Which of 10 films that contain arsenic has an ionisation energy of 4.725 eV, within 0.030 eV? The ionisation energy is calculated with PBEsol in Quantum ESPRESSO, one candidate at a time. Earlier calculations give the band gap of each candidate:

| candidate | crystal structure | film | band gap (eV) |
|---|---|---|---|
| Ga3In2As3P2(010) | Imm2 | 4.1 Å | 1.130 |
| AlIn4As5(100) | I-4m2 | 8.5 Å | 0.924 |
| AlIn4Sb3As2(010) | Cm | 6.7 Å | 0.203 |
| In6SbAs5(010) | Cm | 6.5 Å | 0.183 |
| In4AsP2N(11-20) | R3m | 6.1 Å | 0.569 |
| Al3SbAs2(010) | Imm2 | 12.4 Å | 0.490 |
| Al5As4P(100) | I-4 | 4.5 Å | 0.719 |
| Al3In2AsP4(11-20) | R3m | 4.0 Å | 1.952 |
| Ga2SbAs(11-20) | R3m | 4.2 Å | 1.198 |
| Al2Ga2InAs5(11-20) | R3m | 6.1 Å | 0.229 |

For films that contain arsenic, earlier results link a larger band gap to a higher ionisation energy in most cases. The choice of the next candidate follows this trend.

1. The first candidate is Ga2SbAs(11-20), with an ionisation energy of 5.028 eV.
2. To lower the result, a crystal with a smaller band gap is taken: Al5As4P(100) (0.719 eV). Its result is 5.607 eV.
3. This goes against the rule of thumb: the value for Al5As4P(100) lies further from the target. Other factors besides the band gap play a part. Since the value lies above the target, AlIn4Sb3As2(010) is chosen next for its smaller band gap of 0.203 eV. It yields 4.803 eV.
4. The result is too high. A crystal with a smaller band gap follows, In6SbAs5(010) at 0.183 eV, and gives 4.743 eV.

This crystal meets the target of 4.725 eV within the tolerance and is the one that was looked for.